Searching among crystals that contain cobalt for a chosen transverse speed of sound

Among 10 crystals that contain cobalt, a crystal with a transverse speed of sound of 3.8 km/s is sought, with a tolerance of 0.1 km/s. Each candidate is calculated in turn, using PET-OMat-S in UPET 0.3.1. The table below lists the mean nearest-neighbour distance for each candidate. The values come from earlier calculations.

| candidate | structure | mean nearest-neighbour distance (Å) |
|---|---|---|
| In2CoAu | Cmmm | 2.7556 |
| MnCo2Ni | Pmm2 | 2.4568 |
| YCoO3 | Pnma | 2.0021 |
| Co2RhRu | P3m1 | 2.5164 |
| MnAl5Co2PtIr | Pm | 2.5103 |
| ZrInFeCo | F-43m | 2.7122 |
| LiFe3Co3SiGe3 | R3m | 2.3888 |
| Co2PdIrGe4 | Pm | 2.4212 |
| AlCoIr2 | P3m1 | 2.5384 |
| VCoSi | P-62m | 2.3605 |

Within crystals that contain cobalt, earlier results show a trend. Those whose mean nearest-neighbour distance is larger mostly have a transverse speed of sound that is lower. This trend guides which candidate is taken next.

1. In2CoAu is calculated first. The result is 1.8 km/s.
2. Since the result is too low, YCoO3 is chosen next for its smaller mean nearest-neighbour distance of 2.0021 Å. It yields 3.7 km/s.

This crystal is therefore the one that was sought.